# Finding a crystal with a target elastic constant C44 among crystals that contain magnesium

Our target is an elastic constant C44 of 20.7 GPa, with a tolerance of 2.0 GPa, somewhere among 9 crystals that contain magnesium. We calculate the candidates one by one with PET-OMat-S in UPET. The following table gives the mean nearest-neighbour distance for each candidate, as obtained in earlier calculations.

| candidate | mean nearest-neighbour distance (Å) |
|---|---|
| Mg5Se4S (R3m) | 2.554 |
| MgHg4SeS4 (R3m) | 2.570 |
| MgAu2C2 (P-3m1) | 2.282 |
| Mg2GaTl (F-43m) | 3.103 |
| Mg3InC (Pm-3m) | 2.436 |
| LiMgSb (P4/nmm) | 2.829 |
| MgCo4NiO8 (F-43m) | 1.930 |
| MgNi2Sb (Heusler) | 2.673 |
| MgNi3C (Pm-3m) | 2.062 |

To choose the next candidate, the workflow relies on earlier results for crystals that contain magnesium: in these, a larger mean nearest-neighbour distance mostly comes with a lower elastic constant C44. Our first calculation, for Mg5Se4S, gives an elastic constant C44 of 13.4 GPa. The result is below the target. We move to a crystal with a smaller mean nearest-neighbour distance, MgAu2C2 at 2.282 Å, and obtain 21.3 GPa. The result for MgAu2C2, 21.3 GPa, lies within the tolerance, so we stop here. It took two runs to reach 20.7 GPa.